# Finding the strain along [111] under uniaxial stress that gives Li2AuSb (F-43m) a wanted density

For Li2AuSb (F-43m), we look for the strain along [111] under uniaxial stress that brings the density to 7.98 g/cm³, within 0.01 g/cm³. Each setting is calculated with PBEsol, using VASP 6.6.1. Only the following settings can be run: 0, +0.8, +1.6 and +2.4 %.

We start at 0 % and obtain 8.02 g/cm³. So far the result is too high. From physics we know that stretching a crystal usually lowers its density. Following that, the next run is at +0.8 %, which gives 7.98 g/cm³. With 7.98 g/cm³ at +0.8 %, the target is met. In total two runs were made.